# Finding the biaxial strain in the (11-20) plane that gives TiAl (WC type) a target in-plane stress

At which biaxial strain in the (11-20) plane does the in-plane stress of TiAl (WC type) come to -1.018 GPa, within 0.200 GPa? We answer this with calculations using r2SCAN in VASP. The setup permits runs at -1.6, -0.8, +0.8 and +1.6 %. No intermediate or further settings enter the calculation.

The first run, at +1.6 %, gives 2.594 GPa. So far the value is too high. We know that more stretching needs more tensile stress. The next run therefore uses +0.8 % and returns 1.231 GPa. The last two runs define a line that meets the target at roughly -0.52 %. We take the nearest setting, -0.8 %, and get -0.985 GPa. This lies within the tolerance, and the search ends after three runs.